### Exercise: screening crystals of space group Fmmm that contain molybdenum by density of states near the Fermi level

Calculations with r2SCAN in VASP, one candidate at a time, are used to find which of 11 crystals of space group Fmmm that contain molybdenum has a density of states near the Fermi level of 0.68 states/eV per atom, within 0.01 states/eV per atom. The crystal structures used here had been relaxed beforehand with PBEsol.

For each candidate, the mean atomic mass is known in advance. It is listed here.

```
candidate,mean atomic mass (u)
Cr2Mo5,83
Nb2Mo,94
Al2Mo,50
TiMo6,89
W4Mo,166
ReMo2,126
W2Mo3,131
NbMo2,95
Ta2WMo2,148
TiMo2,80
W2Mo,155
```

Earlier calculations on crystals of space group Fmmm that contain molybdenum show that the density of states near the Fermi level mostly decreases as the mean atomic mass increases. This rule, which we apply only to crystals of space group Fmmm that contain molybdenum, guides the choice. A calculation for W2Mo3 comes first and yields 0.49 states/eV per atom. Too low. We therefore choose TiMo6, whose mean atomic mass is lower (89 u), and find 0.68 states/eV per atom. This crystal meets the requirement, and we stop here after two runs.